This section searches 12 crystals that contain niobium for a bulk modulus of 223.38 GPa, with a tolerance of 5.00 GPa. We compute the bulk modulus of one candidate after another with PET-MAD-S 1.6 in UPET.

The following table gives, for every candidate, the formation energy known from earlier calculations.

```
candidate    structure  formation energy (eV/atom)
Ta3NbAs4P4          Cm                      -0.631
Sc2TaNbN4        P-6m2                      -1.907
Nb4AsP3             C2                      -1.022
NbRh3       Cu3Au type                      -0.580
TiNbN2           P-3m1                      -1.644
Zr2Nb2CN3         R-3m                      -1.377
Nb3Mo            Fm-3m                      -0.033
Nb3Al            Fm-3m                      -0.137
NbW2Si6           C2/m                      -0.361
TaNb2Mo3        P4/mmm                      -0.135
Zr3HfNb4N8       P-6m2                      -1.658
Ti2Nb3N5          C2/m                      -1.498
```

The choice of the next candidate follows a trend seen in earlier results for crystals that contain niobium: a higher formation energy mostly comes with a lower bulk modulus.

The first candidate is Zr2Nb2CN3, and its bulk modulus comes out as 245.98 GPa. This result is too high, so we turn to a crystal with a higher formation energy: Ta3NbAs4P4, whose formation energy is -0.631 eV/atom. It gives 131.84 GPa. The last two results, joined by a straight line, point to a formation energy of about -1.229 eV/atom. Of the candidates left, Nb4AsP3 (-1.022 eV/atom) comes closest, and its calculation returns 167.72 GPa. After three runs, the search ends without a match. The results so far, together with the rule that guides the search, place the wanted crystal at a formation energy between -1.377 eV/atom and -1.022 eV/atom, but none of the untried candidates falls in that range. The closest result belongs to Zr2Nb2CN3, at 245.98 GPa.